The question is at which biaxial strain in the (001) plane the mean nearest-neighbour distance of Ba2TiSnO6 (P4mm) reaches 2.134 Å, within 0.001 Å. Calculations with PET-MAD-S 1.6 in UPET provide the answer. Calculations are available only at -1, -0.5, 0, +0.5 and +1 %, so the search is confined to these settings.

The first calculation, at 0 %, gives 2.137 Å.

It is known that stretching a crystal usually moves its atoms apart. As the result so far was too high, the search continued with −0.5 %, yielding 2.134 Å. This lies within the tolerance, and the search ended there.